**Identifying a crystal with a prescribed band gap among crystals that contain magnesium**

The goal was to identify which of 12 crystals that contain magnesium has a band gap of 5.73 eV to within 0.10 eV. For this purpose, the band gap was calculated with GLLB-SC in GPAW, one candidate after another. All calculations were performed on structures that had previously been relaxed with r2SCAN. The known values of the mean atomic mass for the candidates are collected in the following table.

\begin{tabular}{lrr}
\hline
candidate & structure & mean atomic mass (u) \\
\hline
BaMg2N2 & P-3m1 & 42.8 \\
MgZn3O4 & Amm2 & 35.6 \\
CaMg2As2 & P-3m1 & 47.7 \\
Mg3Zn3Cd2O8 & Cm & 38.9 \\
MgCdHgTe3 & Imm2 & 120.0 \\
MgCd2TeSe2 & Cmc2\_1 & 89.1 \\
Mg5PbTe2Se4 & Cm & 75.0 \\
CsKMgSe2 & P-4m2 & 70.9 \\
MgZn2HgS4 & Pm & 60.5 \\
Mg3P2 & Pn-3m & 27.0 \\
Mg2SiGeN4 & Pc & 25.7 \\
Mg3ZnCd4Te5Se3 & Pm & 91.4 \\
\hline
\end{tabular}

The choice of candidates was guided by earlier results for crystals that contain magnesium, in which a higher mean atomic mass mostly goes together with a smaller band gap. For the first candidate, CsKMgSe2, we obtain a band gap of 4.00 eV. As the value lies below the target, the search continued with Mg3P2, which has a lower mean atomic mass of 27.0 u and gives 2.49 eV. Contrary to the rule of thumb, the result for Mg3P2 moved away from the target, indicating that the mean atomic mass is not the sole factor, and the search continued with the remaining candidates. As the value lies below the target, the search continued with Mg2SiGeN4, which has a lower mean atomic mass of 25.7 u and gives 5.79 eV. The crystal thus meets the target of 5.73 eV within the tolerance and is the one the search was aimed at.